We have 13 crystals of space group P31m that contain sulfur and want one with an effective electron mass of 0.128 mₑ, give or take 0.003 mₑ. The effective electron mass is obtained from r2SCAN calculations in VASP, for one candidate after another.

From earlier calculations, the candidates have these values of band gap:

| candidate | band gap (eV) |
|---|---|
| ZnBe5Cd3Hg3S12 | 1.20 |
| Zn6Cd6Te2SeS9 | 1.17 |
| Ca3Zn2CdSe3S3 | 2.04 |
| Cs4Au6S5 | 2.57 |
| MgCd5S6 | 1.97 |
| Mg5Cd6HgTe6S6 | 0.88 |
| Zn6TeS5 | 2.31 |
| Cd12Te2SeS9 | 0.63 |
| Zn6Cd6TeSe2S9 | 1.48 |
| MgCd5SeS5 | 1.83 |
| Mg3Zn2CdSe3S3 | 2.37 |
| Zn2CdHg3Se3S3 | 0.53 |
| Cd12TeSe2S9 | 0.94 |

Among crystals of space group P31m that contain sulfur, a larger band gap has mostly gone together with a larger effective electron mass in earlier results, and we use this to choose.

We start with Ca3Zn2CdSe3S3, whose effective electron mass comes out as 0.182 mₑ.

To bring the value down, we pick MgCd5SeS5, whose band gap of 1.83 eV is smaller. This yields 0.174 mₑ.

The linear estimate from the last two results places the target near a band gap of 0.62 eV. The closest remaining candidate is Cd12Te2SeS9, at 0.63 eV, which yields 0.129 mₑ.

This result is within the tolerance of the target value, so the search stops, having needed three runs.